## Finding the right mean nearest-neighbour distance among crystals that contain silicon

The goal was to find, among 11 crystals that contain silicon, a crystal with a mean nearest-neighbour distance of 2.84 Å, give or take 0.04 Å. Candidates were calculated one by one with SevenNet-l3i5 in SevenNet. Before the search, the mean atomic mass was on hand for all candidates:

```
candidate            mean atomic mass (u)
VCoNiSi6 (I4mm)                      37.5
Zr2Si (I4/mcm)                       70.2
CaSiO3 (R-3c)                        23.2
CaNi2Si (P6_3/mmc)                   46.4
SiGeSn2O8 (P3)                       38.8
SnSiO4 (P-42_1m)                     35.1
Zr5SiSn3 (P6_3/mcm)                  93.4
TiSi3O8 (C2)                         21.7
Co3PtSi8 (Cmmm)                      49.7
ZrHf3Si8 (Amm2)                      70.9
Ca6SiGeO2 (P4/mmm)                   37.3
```

Among crystals that contain silicon, a higher mean atomic mass had mostly gone together with a larger mean nearest-neighbour distance in earlier results. The search made use of this.

The first candidate was VCoNiSi6, with a mean nearest-neighbour distance of 2.35 Å. Since the value was below the target, ZrHf3Si8 was tried next, with a higher mean atomic mass of 70.9 u. The result was 2.57 Å. That was too low, so the next candidate had a higher mean atomic mass: Zr5SiSn3, with 93.4 u. It gave 2.85 Å. This settled it: Zr5SiSn3 reached 2.85 Å, meeting the target of 2.84 Å after three runs.